The question is which of 12 crystals that contain cadmium has a density of 7.786 g/cm³, within 0.100 g/cm³. I calculate the density for one candidate at a time with PBE in VASP 6.6.1. The mean atomic mass is already known for each candidate:

```
candidate        structure  mean atomic mass (u)
NbAlCd2S6               R3                    54
ZnGa4CdO8             C2/m                    42
CdPdO2                Pmna                    63
Mg3ZnCd2Se3S3           Cm                    58
MnCd             CsCl type                    84
CdS            zinc blende                    72
Zn2CdSnO4             P3m1                    53
ZnCdO2                Cmmm                    52
Al2CdPd            Heusler                    68
CdO                 P6_3mc                    64
Cd2SeS              P4/mmm                    84
Li4Zn3CdP4           P-43m                    38
```

Earlier results for crystals that contain cadmium show that those with a higher mean atomic mass mostly have a higher density. I use this to guide the choice of the next candidate. For the first candidate, CdO, the result is 6.229 g/cm³. The value is below the target. I move to MnCd, whose mean atomic mass is higher (84 u), and obtain 7.737 g/cm³. The result is close enough to 7.786 g/cm³, so this crystal is my answer.